We're looking among 14 crystals that contain hafnium for one with a formation energy of -2.0041 eV/atom, to within 0.1000 eV/atom. We work through them one by one, using PBEsol in VASP. The table below collects the mean nearest-neighbour distance of the candidates, as found in earlier calculations.

```
candidate,mean nearest-neighbour distance (Å)
ZrHfTi4N6 (C2),2.122
Zr2HfTiO8 (Immm),2.012
Zr2HfSiO8 (Pmmm),1.969
Zr2HfSnO8 (Amm2),2.049
HfTi2N3 (R32),2.130
Hf3W3Si2C4 (P3m1),2.270
HfSnO4 (Pmn2_1),2.069
Hf3SnSe8 (P-4),2.511
ZrHf3Pt4Ge4 (P-43m),2.641
Zr2HfNbN4 (R3m),2.233
Ba2HfTiSe6 (Fm-3m),2.727
HfRu2N3 (P-3m1),2.138
HfTi6N7 (I4/mmm),2.090
Hf3NbAlSi3 (Pm),2.554
```

Earlier results for crystals that contain hafnium show that those with a larger mean nearest-neighbour distance mostly have a higher formation energy. We can use that to guide the choice. We begin with Hf3W3Si2C4 and get a formation energy of -0.4030 eV/atom. The value being too high, the search turns to Zr2HfSiO8, which has a smaller mean nearest-neighbour distance (1.969 Å). Its calculated value is -3.1875 eV/atom. A linear estimate from the last two runs points to a mean nearest-neighbour distance of around 2.097 Å. So next is HfTi6N7, at 2.090 Å, and the result is -1.9395 eV/atom. So the search stops here: this crystal is the one, found after three runs.